We want the strain along [11-20] under uniaxial stress at which the minimum direct gap of Sc4ZnAs4S (R3m) reaches 1.52 eV, within 0.01 eV, and we find it with r2SCAN calculations in VASP. Here the calculations cover -1.5, -1, -0.5 and 0 % and no other settings.

Our first try is at 0 %, and it comes out at 1.56 eV. Starting at an end of the range, we get a value that is too high. That leaves one direction to search in. -1 % comes next and gives 1.46 eV. The linear estimate from the last two runs puts the target at about -0.40 %. So we go to -0.5 %, the nearest setting we have, which gives 1.51 eV. That falls inside the tolerance around the target, and we are done after three runs.